Screening point defects in crystals that contain antimony for a target defect formation energy

The aim is to find which of 9 point defects in crystals that contain antimony has a defect formation energy of 1.5 eV, to within 0.1 eV. The defect formation energy is calculated for one candidate at a time with PET-MAD-S 1.6+D3(BJ) in UPET 0.3.1.

For reference, the table below lists the maximum shift of a host atom of every candidate from previous calculations.

```
candidate     crystal structure                                                                         defect  max. shift of a host atom (Å)
Al4SbAs2P                 P-42m                                             As-on-P antisite, cell of 64 atoms                           0.06
Bi2Sb2Te3Se3                R3m                                     Te vacancy (site 3 of 3), cell of 29 atoms                           0.37
InSb3S6                     R3m                                      S vacancy (site 1 of 6), cell of 29 atoms                           0.45
Sb2Te2S                      P1                               Te-on-S antisite (site 1 of 3), cell of 30 atoms                           0.19
Sb2Te2Se                     Cm                                     Sb vacancy (site 6 of 6), cell of 29 atoms                           0.24
BiSbSe3                     R3m  Bi-on-Sb antisite, −0.5% biaxial strain in the (0001) plane, cell of 35 atoms                           0.10
Bi3SbTe6                    R3m                                              Te interstitial, cell of 31 atoms                           1.09
BiSbTe2Se                   R3m                                            Bi-on-Sb antisite, cell of 35 atoms                           0.08
AlGaIn2Sb4                   Pm                                                   Al vacancy, cell of 31 atoms                           0.46
```

Candidates are picked using a trend seen in earlier results for point defects in crystals that contain antimony, where a larger maximum shift of a host atom mostly goes with a higher defect formation energy. The As-on-P antisite in Al4SbAs2P is tried first and gives 0.1 eV. This is too low, so a crystal with a larger maximum shift of a host atom is tried next: the S vacancy in InSb3S6, whose maximum shift of a host atom is 0.45 Å. It gives 1.5 eV. This is the crystal that matches 1.5 eV, so the search finishes here.